# Tuning the volume per atom of Al3Ga3In2N8 (Pm) by biaxial strain in the (001) plane

To establish the biaxial strain in the (001) plane at which the volume per atom of Al3Ga3In2N8 (Pm) equaled 12.01 Å³ to within 0.03 Å³, a series of r2SCAN calculations was run in VASP. Only the settings -3, -2, -1 and 0 % were available for the calculations.

We started at −2 % and obtained 11.67 Å³.
The result was too low, so the next setting was taken on the side indicated by the relation that stretching a crystal usually gives it more volume. 0 % was then calculated, giving 12.03 Å³.
With this value within the tolerance, the search ended.
Interpolation between the runs indicated that exactly 12.01 Å³ would be reached at about −0.11 %.